The question here is at which strain along [110] under uniaxial stress the band gap of CaTi2PbO6 (P4mm) reaches 1.93 eV, within 0.01 eV. Calculations with LDA in CP2K are used to answer it. Only the settings -2.4, -1.2, 0, +1.2 and +2.4 % were available for the runs.

At 0 %, the first run yields 1.89 eV.

This is too low, and a single run does not show which way to go, so a second run is made at +1.2 %. It gives 1.91 eV.

Drawing a straight line through the last two results puts the target at about +2.4 %, so the next run is at +2.4 %, the nearest setting available. It gives 1.93 eV.

This is within the tolerance, so the search ends here.